We have 14 crystals that contain manganese and want one whose maximum atomic spin moment is 1.44 μB, give or take 0.09 μB. We calculate the maximum atomic spin moment for one candidate after another with PBEsol in FLEUR MaX-R8.1. The structures we start from come out of an earlier relaxation with LDA, not with the method used here. From earlier calculations we already have the density of states near the Fermi level of each candidate, and we put them in a table.

```
candidate,DOS within 0.2 eV of the Fermi level (states/eV per atom)
MnFe2Ni (P4/mmm),1.72
Mn6ZnCuN2 (P4/mmm),0.97
Mn6ZnAuN2 (P4/mmm),0.75
Mn2FeAuO4 (Pmmm),0.77
VMnS4 (Cmmm),0.73
MnNi2Cu (Cmmm),1.02
MnAl2Ni (P4/mmm),0.44
Mn2Co4GeSb (R-3m),0.41
NaMn6ZnN2 (P4/mmm),0.82
MnFe (CsCl type),1.07
Mn2FePd3 (Cmmm),0.93
MnGa2Co (Heusler),1.53
Mn6ZnAgN2 (P4/mmm),0.81
MnZnTe2 (Pnnm),0.68
```

Among crystals that contain manganese, a higher density of states near the Fermi level mostly goes with a smaller maximum atomic spin moment, judging by earlier results. That guides our choice here.

The first candidate is MnZnTe2, which gives 3.10 μB. That lands too high. We choose MnFe, which has a higher density of states near the Fermi level of 1.07 states/eV per atom, and get 1.60 μB. Since we're above the target, we try MnGa2Co, with its higher density of states near the Fermi level of 1.53 states/eV per atom. It gives 1.46 μB. This crystal fits 1.44 μB, and the search ends here after three runs.